## How the shear strain between [010] and [100] sets the effective hole mass of Cd4SiS6 (Cc)

We want to find the shear strain between [010] and [100] at which the effective hole mass of Cd4SiS6 (Cc) reaches 1.04 mₑ, within 0.02 mₑ. To answer this, we run PBE calculations in CP2K. All structures had first been relaxed with PBEsol, and the calculations were then done on those structures. We are restricted here to a fixed set of settings, namely 0, +1.8, +3.6 and +5.4 %.

The first run, at 0 %, gives 1.12 mₑ. Too high at the first, end-of-range setting. That leaves settings on one side only. The next, +1.8 %, gives 1.04 mₑ. Since this falls within the tolerance, the search ends after two runs.